Finding the pressure that gives ScHO2 (Cmc2_1) a target lattice parameter c

We ask at which pressure the lattice parameter c of ScHO2 (Cmc2_1) reaches 4.026 Å, within 0.001 Å, and answer with CHGNet 0.3.0+D3(BJ) calculations in the chgnet package. Runs are available at 0, 2, 4 and 6 GPa and at no other setting.

The search begins at 0 GPa, which gives 4.029 Å. It is known that pressure usually shortens the lattice parameters. As the present result is too high, the search continues with 4 GPa and finds 4.017 Å. Because 0 GPa and 4 GPa give values on either side of the target, we calculate at 2 GPa, between them. It gives 4.026 Å. The value is close enough to the target, so the search concludes after three runs.

The next table gives each run from the description above in its original order.

| pressure (GPa) | c (Å) |
|---|---|
| 0 | 4.029 |
| 4 | 4.017 |
| 2 | 4.026 |